Search over thickness of a hydrogen-capped film with (11-20) faces for the target ionisation energy of Si (P6_3/mmc)

At which thickness of a hydrogen-capped film with (11-20) faces does the ionisation energy of Si (P6_3/mmc) reach 4.9 eV, within 0.1 eV? We answer this with PBEsol calculations in the unnamed plane-wave code. The available runs cover 3.8, 7.7, 11.5 and 15.3 Å and no other settings.

The first run, at 11.5 Å, gives 4.6 eV. The first result falls short of the target, but one point does not fix the direction. A run at 3.8 Å gives 5.6 eV.

The next run goes to 7.7 Å, inside the interval from 3.8 Å to 11.5 Å that contains the target. It returns 4.9 eV. The target of 4.9 eV is met within the tolerance, so no further run is needed.